Calculations with r2SCAN+rVV10 in VASP 6.6.1 were used to find at which biaxial strain in the (001) plane the effective hole mass of WSe3 (P4/ncc) came to 1.314 mₑ, within 0.010 mₑ. Before these calculations, all structures had been relaxed using r2SCAN+D3(BJ). The runs were restricted to the following settings: -1.5, -1, -0.5 and 0 %.

At 0 %, the starting point, the result was 1.468 mₑ. At the outermost setting, the first run had returned a value above the target. The search continued on the one remaining side with -0.5 %, which gave 1.381 mₑ.

From the last two runs, a linear estimate placed the target at roughly -0.89 %. The nearest setting available was -1 %, which gave 1.313 mₑ. With this value inside the tolerance, the search was complete after three runs.